Finding a suitable volume per atom among crystals of two elements

The task was to find which of 11 crystals of two elements had a volume per atom of 14.596 Å³, within 0.600 Å³. The volume per atom was calculated with r2SCAN in VASP 6.6.1 for one candidate at a time.

For all candidates, the mean atomic mass was already available, as shown in the table.

```
candidate     structure  mean atomic mass (u)
NiMo2            I4/mmm                  83.5
GeSn               P2/c                  95.7
Al3Rh          P6_3/mmc                  46.0
Mg2C       antifluorite                  20.2
SiGe               C2/c                  50.4
Ta2S5              Cmmm                  74.6
TmHg          CsCl type                 184.8
GaSb               R-3m                  95.7
MoSe2            rutile                  84.6
GaIn               Cmmm                  92.3
LiI         zinc blende                  66.9
```

Since earlier results for crystals of two elements mostly paired a higher mean atomic mass with a larger volume per atom, this was used to decide which candidate to try.

The search began with Mg2C. Its volume per atom came out as 13.229 Å³. Since the result was below the target, I moved to a higher mean atomic mass and took Al3Rh (46.0 u). This gave 15.154 Å³. This crystal was therefore the one sought, found after two runs.